# Al5As2P3 (Imm2): adjusting share of P replaced by Sb to reach a target lattice parameter c

This search concerns Al5As2P3 (Imm2): which share of P replaced by Sb gives a lattice parameter c of 5.8263 Å, within 0.0200 Å? Each run is a PET-MAD-S 1.6 calculation in UPET. Only the settings 0, 33.3, 66.7, 83.3 and 100 % are available, so the search is limited to these values.

We start at 0 % and get 5.5552 Å. The value from the first run, made at the extreme setting, is too low. With only one direction left, we take 66.7 % next. The result is 5.8399 Å. The value lies within the tolerance of the target, so no further runs are needed. If exactly 5.8263 Å were needed, interpolation between the runs points to about 63.5 %.